## Selection of a crystal with a specified surface energy from films that contain carbon

It was to be determined which of 10 films that contain carbon has a surface energy of 2.1 J/m² within 0.1 J/m². Candidates were calculated one after the other using the unnamed code at the r2SCAN+D3(BJ) level.

The mean nearest-neighbour distance of each candidate is known from earlier calculations and is listed below.

```
candidate        crystal structure    film  mean nearest-neighbour distance (Å)
SiC(100)                      C2/m  19.9 Å                                 1.73
HfTaNbC3(010)                 Imm2  11.2 Å                                 2.19
RbSrCO3F(11-20)              P-6m2  10.5 Å                                 1.84
CdCN2(11-20)                  R-3m   8.8 Å                                 1.49
TiV2C2(11-20)                 R-3m   7.3 Å                                 1.96
TaNbC2(110)                 P4/mmm   6.7 Å                                 2.16
CO2(001)                  P4_12_12   4.2 Å                                 1.29
Ag2CO3(001)                 P2_1/m   9.8 Å                                 1.58
Mg3RuC4(100)                  Immm   5.1 Å                                 1.78
ZnCN2(110)                   I-42d   9.3 Å                                 1.39
```

For films that contain carbon, it was found earlier that the surface energy is mostly higher where the mean nearest-neighbour distance is larger. This trend is used in selecting candidates.

The search was started with Ag2CO3(001). Its surface energy was found to be 0.6 J/m². The value falls short of the target. Accordingly, RbSrCO3F(11-20), whose mean nearest-neighbour distance is larger at 1.84 Å, was calculated next and yielded 0.6 J/m². Since the last result was too low, a candidate with a larger mean nearest-neighbour distance was taken. For HfTaNbC3(010) (2.19 Å), 2.1 J/m² was obtained. The target of 2.1 J/m² is thus met within the tolerance, and the search is concluded after three runs.